This section determines, by PET-OMat-S+D3(BJ) calculations in UPET, the biaxial strain in the (010) plane that brings the volume per atom of ZrHf3O8 (Pmm2) to 10.904 Å³ within 0.030 Å³. The set of permitted settings is restricted to -1.5, 0, +1.5 and +3 %.

A first calculation at 0 % returns 11.095 Å³. It is known that stretching a crystal usually gives it more volume. With the present value too high, the next run uses -1.5 % and gives 10.887 Å³. The result lies within the tolerance, so the search ends here. By interpolation, the setting for exactly 10.904 Å³ is about -1.38 %.